Which of 12 crystals that contain aluminium has a band gap of 0.90 eV, to within 0.10 eV? We calculate the band gap with PBE in PySCF 2.15.1, one candidate at a time. We already have the mean atomic mass for all candidates. These values are listed here.

<table>
<tr><th>candidate</th><th>structure</th><th>mean atomic mass (u)</th></tr>
<tr><td>Al2CoCu</td><td>P4/mmm</td><td>44.1</td></tr>
<tr><td>AlGaIn2Se6</td><td>P-6m2</td><td>80.0</td></tr>
<tr><td>AlTlAsP</td><td>P3m1</td><td>84.3</td></tr>
<tr><td>ScAlN2</td><td>P3m1</td><td>25.0</td></tr>
<tr><td>Al2S3</td><td>R-3c</td><td>30.0</td></tr>
<tr><td>Al3AsP2</td><td>Imm2</td><td>36.3</td></tr>
<tr><td>ScAlN2</td><td>Pmmn</td><td>25.0</td></tr>
<tr><td>Al3InAs2N2</td><td>P3m1</td><td>46.7</td></tr>
<tr><td>Al3GaB2N6</td><td>P3m1</td><td>21.4</td></tr>
<tr><td>AlGa2InAs2N2</td><td>P3m1</td><td>57.4</td></tr>
<tr><td>AlPO4</td><td>P2_1</td><td>20.3</td></tr>
<tr><td>AlInAsP</td><td>Pmm2</td><td>61.9</td></tr>
</table>

In earlier results for crystals that contain aluminium, candidates with a higher mean atomic mass have mostly had a smaller band gap, which points the search in a useful direction. The first candidate is AlPO4, with a band gap of 5.50 eV. The result lies above the target. We therefore move to AlTlAsP, with a higher mean atomic mass of 84.3 u, and obtain 0.00 eV. Fitting a straight line to the last two results gives a mean atomic mass of about 73.8 u for the target. The best match left is AlGaIn2Se6, with 80.0 u, and it gives 0.00 eV. The value is below the target, so we turn to a crystal with a lower mean atomic mass. For AlInAsP, at 61.9 u, the result is 0.87 eV. So this crystal is the answer, matching 0.90 eV closely enough.